The biaxial strain in the (0001) plane is sought at which TiFe2 (P6_3/mmc) has a mean nearest-neighbour distance of 2.411 Å, with a tolerance of 0.004 Å. Calculations with PBEsol in GPAW decide the question. Calculations are available only at the following settings: -4.5, -3, -1.5 and 0 %.

Run 1: at -3 %, result 2.389 Å. The setting -1.5 % is chosen next, since the value so far is too low and stretching a crystal usually moves its atoms apart. The calculation at -1.5 % gives 2.414 Å. The result lies within the tolerance, so the search ends here. Linear interpolation between the runs places the exact value of 2.411 Å at about -1.68 %.